Finding among crystals of space group Cmmm a crystal with a given volume per atom

Which of 11 crystals of space group Cmmm has a volume per atom of 11.511 Å³, within 0.200 Å³? The volume per atom is calculated for one candidate at a time with PET-OMat-S in UPET 0.3.1.

The following table gives the mean atomic mass of every candidate, which is known in advance.

| candidate | mean atomic mass (u) |
|---|---|
| MnCu3 | 61.39 |
| CoAg | 83.40 |
| Al3Rh5 | 74.44 |
| Ag3Rh | 106.63 |
| BaPd3O4 | 65.07 |
| ZrSiO4 | 30.55 |
| Ti3GeO8 | 28.69 |
| Al2NiRu | 53.43 |
| NbRe | 139.56 |
| YAl2InN4 | 39.21 |
| SiGeO4 | 27.45 |

Previous results for crystals of space group Cmmm point to a common trend, in which candidates with a higher mean atomic mass mostly have a larger volume per atom. This trend is used to pick the next candidate.

Starting with ZrSiO4, the calculated volume per atom is 10.529 Å³. Since the value is too low, a candidate with a higher mean atomic mass is chosen next. This is YAl2InN4, whose mean atomic mass is 39.21 u, and its result is 11.562 Å³. This crystal is the one that was looked for, so the search ends here.